# Share of Ga replaced by Al as a means of setting the density of GaAs (zinc blende)

The aim here is to find the share of Ga replaced by Al for which GaAs (zinc blende) has a density of 3.794 g/cm³, within 0.070 g/cm³, using PBE calculations in VASP 6.6.1. Runs are limited to 0, 25, 50, 75 and 100 %, and no intermediate settings are available.

The initial calculation at 0 % yields 5.062 g/cm³. A value that is too high at the outermost setting leaves only one direction for the search. The next run therefore used 25 %, and the value obtained was 4.696 g/cm³. A straight line through the last two runs reaches the target at about 87 %. The nearest available setting is 75 %, which gives 3.961 g/cm³. Moving further in the same direction, to 100 %, is the next step, since the last one was right but insufficient. It gives 3.593 g/cm³. Between the neighbouring settings 75 % and 100 % the result passes the target of 3.794 g/cm³, but neither of them falls within the tolerance. Of the two, 75 % comes closest, with 3.961 g/cm³. Interpolating linearly, the target would be reached at about 86 %.